Which of 12 crystals that contain silver has an elastic constant C12 of 115 GPa, within 5 GPa? The elastic constant C12 is calculated for one candidate at a time with PET-OMat-S in UPET.

The table lists the formation energy of every candidate, taken from earlier calculations.

| candidate | structure | formation energy (eV/atom) |
|---|---|---|
| CuAgIrRu | P4mm | 0.1575 |
| NbCo2Ag | Heusler | 0.1593 |
| CuAgPdSn | F-43m | -0.1407 |
| Mg3Ag2Te4 | P-43m | -0.5934 |
| Al4AgPd | P4/mmm | -0.1607 |
| AgMo3 | Pm-3n | 0.4115 |
| La2AlAg5 | R-3m | -0.2282 |
| LuCo3Ag2 | P6/mmm | 0.0887 |
| Cu3Ag2BrCl4 | R3m | -0.5010 |
| VAg3 | P4/mmm | 0.2371 |
| CoCu2Ag3 | P4mm | 0.1591 |
| InCu2Ag3 | P-6m2 | 0.1274 |

Earlier results for crystals that contain silver show that those with a higher formation energy mostly have a higher elastic constant C12. This guides the choice among the candidates. The calculation for La2AlAg5, the first candidate, gives 71 GPa. The last value is too low. A higher formation energy points to LuCo3Ag2, at 0.0887 eV/atom, which gives 94 GPa. Based on a straight line through the last two values, the target lies at a formation energy of approximately 0.3780 eV/atom. The closest candidate not yet calculated is AgMo3, at 0.4115 eV/atom, and its result is 144 GPa. The last two results, joined by a straight line, reach the target at a formation energy of about 0.2243 eV/atom. Next comes VAg3, the closest left at 0.2371 eV/atom, which gives 96 GPa. No crystal meeting the condition was found in four runs. Taken together with the guiding rule, the results narrow the wanted formation energy to the interval between 0.2371 eV/atom and 0.4115 eV/atom. The untried candidates all lie outside it, so the search ends. The closest value obtained was 96 GPa, for VAg3.